# Screening crystals that contain tin for a target formation energy

Among 11 crystals that contain tin, one with a formation energy of -1.9151 eV/atom, within 0.1000 eV/atom, is sought. The formation energy is obtained with PBEsol in GPAW 26.7.0, one candidate per run.

The following table gives the known mean atomic mass of each candidate.

| candidate | structure | mean atomic mass (u) |
|---|---|---|
| Ge2SnPbAs2P2 | Cm | 85 |
| SnSiO4 | C2 | 35 |
| GeSnPb2 | R3m | 151 |
| Li2AuSn | F-43m | 82 |
| HfCd2SnO6 | Cm | 62 |
| InAuSn | Amm2 | 144 |
| Ge4SnSe5 | Cm | 80 |
| MnSnSbN | P3m1 | 77 |
| HfGe2SnO8 | I-4 | 48 |
| BaSrCeSnO6 | Pmmm | 58 |
| GeSn | zinc blende | 96 |

For crystals that contain tin, earlier results link a higher mean atomic mass with a higher formation energy in most cases. Candidates are picked on that basis.

For the first candidate, SnSiO4, the formation energy comes out as -2.0389 eV/atom. The value falls short of the target, so the search moves to a higher mean atomic mass. HfGe2SnO8, at 48 u, gives -2.1504 eV/atom. The result for HfGe2SnO8 moved away from the target, against the rule of thumb, so mean atomic mass alone does not decide the outcome. The search continues. To bring the value up, BaSrCeSnO6 is calculated next, with a higher mean atomic mass of 58 u. It yields -2.7053 eV/atom. Contrary to the expected trend, BaSrCeSnO6 moved the value away from the target. The mean atomic mass is therefore not the only factor, and the search goes on. Since the value is below the target, a crystal with a higher mean atomic mass is chosen next. This is Ge2SnPbAs2P2 (85 u), which gives 0.0286 eV/atom. Joining the two most recent results by a straight line indicates a mean atomic mass of about 66 u. Among those left, HfCd2SnO6 (62 u) lies nearest and gives -1.9329 eV/atom. The result matches the target of -1.9151 eV/atom within the tolerance, so this crystal is the one sought.